**Finding the right biaxial strain in the (001) plane for a chosen density in GaP (zinc blende)**

At which biaxial strain in the (001) plane does the density of GaP (zinc blende) reach 4.218 g/cm³, within 0.010 g/cm³? Calculations with LDA in ABINIT can answer this. Runs were possible at a fixed set of settings only. These were -2.4, -1.2, 0, +1.2 and +2.4 %.

At 0 %, the calculation gives 4.277 g/cm³.

It is known that stretching a crystal usually lowers its density. With the value too high, the search turns to +2.4 %. The result there is 4.170 g/cm³.

A linear estimate from the last two results points to about +1.3 %. We run the closest setting, +1.2 %, and get 4.222 g/cm³.

The target is reached, and the search ends after three runs.